This example shows how to search 9 crystals that contain phosphorus for a minimum direct gap of 1.1 eV, to within 0.1 eV, by calculating the minimum direct gap of one candidate at a time with optB88-vdW in CP2K. These calculations start from crystal structures that had been relaxed with another method, namely PBEsol. The table below lists the mean atomic mass of each candidate, which is already known.

```
candidate   structure  mean atomic mass (u)
Al3AsP2          P3m1                 36.30
Al5As2P3        I-4m2                 37.77
GaBP2             R3m                 35.62
AlGa4As3P2        R3m                 59.26
Na4HgP2          R-3m                 50.64
Sr2ZnAsP       Cmc2_1                 69.30
Al2GaInBP5        R3m                 40.42
Al4Sb3P         P-4m2                 63.02
AlTlAsP          P3m1                 84.31
```

We can use earlier results for crystals that contain phosphorus here: those with a higher mean atomic mass mostly have a smaller minimum direct gap, so this guides the choice. The first candidate is AlGa4As3P2. Its minimum direct gap comes out as 0.8 eV. The result is below the target, so the next candidate should have a lower mean atomic mass. We choose Na4HgP2, with 50.64 u, and get 1.1 eV. This is close enough, so this crystal is our answer after two runs.